## The density of SiGe (P-6m2) as a function of biaxial strain in the (0001) plane

At which biaxial strain in the (0001) plane does the density of SiGe (P-6m2) reach 3.63 g/cm³, within 0.01 g/cm³? This is answered here by calculations with PBE in VASP. For reference, the available settings are 0, +1.2, +2.4 and +3.6 %, and no others.

Starting at 0 %, the calculation gives 3.78 g/cm³. So far the result is too high, and stretching a crystal usually lowers its density. The search therefore continues with +1.2 %, and the value becomes 3.71 g/cm³. A linear estimate from the last two runs puts the target near +2.6 %. The closest setting that can be used is +2.4 %, and it gives 3.63 g/cm³. The result meets the target within the tolerance, which ends the search after three runs.